**Finding the strain along [1-100] under uniaxial stress that gives InAgO2 (R-3m) the wanted density**

Using the unnamed code with HSE06, I looked for the strain along [1-100] under uniaxial stress at which the density of InAgO2 (R-3m) came to 7.23 g/cm³, allowing a deviation of 0.01 g/cm³. I was limited to runs at -2.4, -1.2, 0, +1.2 and +2.4 %, so no intermediate settings were tried.

My first run was at 0 %. It gave 7.14 g/cm³. The result so far was too low, and stretching a crystal usually lowers its density. That pointed to -1.2 % as the next setting, which gave 7.18 g/cm³.

A linear estimate from the previous two points gave about -2.7 %. I ran the nearest available setting, -2.4 %, which gave 7.23 g/cm³. That was within the tolerance of the target, so the search stopped there.